### Tuning the volume per atom of HfCo2Si2 (I4/mmm) by adjusting the pressure

Calculations with LDA, run in Quantum ESPRESSO, are used to find the pressure that brings the volume per atom of HfCo2Si2 (I4/mmm) to 12.654 Å³, allowing 0.020 Å³ either way. The calculations can only be run at a fixed set of settings, however: 0, 2, 4 and 6 GPa.

At 4 GPa, the starting point, the result is 12.419 Å³. Because pressure lowers the volume per atom, a value that is too low points towards 2 GPa. Running that setting yields 12.528 Å³. Drawing a straight line through the two most recent results puts the target near -0.3 GPa. We run at 0 GPa, the closest setting on offer, and get 12.642 Å³. Close enough to the target of 12.654 Å³, that result ends the search.